### Which biaxial strain in its plane gives GeBi2Te4 (single layer) the wanted band gap

We search for the biaxial strain in its plane that brings the band gap of GeBi2Te4 (single layer) to 0.80 eV, with a tolerance of 0.02 eV. Each run uses r2SCAN in VASP 6.6.1. The geometries used here come from earlier relaxations with PBEsol. Only the settings -1, 0, +1 and +2 % are available for runs.

Starting at +1 % gives 0.61 eV. This is too low, and one run does not show which way to go. A second run at 0 % gives 0.72 eV. From the last two runs, a linear estimate gives roughly -0.7 %. The nearest setting is -1 %, with a result of 0.81 eV. This falls within the tolerance. The search is complete after three runs.

For reference, the runs described so far appear below in the order they were made.

\begin{tabular}{lr}
\hline
strain (\%) & band gap (eV) \\
\hline
1 & 0.61 \\
0 & 0.72 \\
-1 & 0.81 \\
\hline
\end{tabular}